The pressure is varied until the calculated band gap of Si2SnO6 (C2) comes within 0.006 eV of 3.256 eV. All runs use PBE in CP2K 2026.2. No settings other than 0, 1.5, 3 and 6 GPa are accessible to calculation.

A first calculation at 0 GPa gives a value of 3.212 eV. The value from the first run was too low, and that run already used an extreme setting. So the search can only go one way. 3 GPa comes next and gives 3.293 eV. A linear estimate from the last two runs places the target near 1.6 GPa. The closest available setting is 1.5 GPa, which gives 3.259 eV. This result lies within the tolerance, and the search ended.

A complete list of the runs, in the order in which they were made, is given in the table below.

```
pressure (GPa)  band gap (eV)
0                       3.212
3                       3.293
1.5                     3.259
```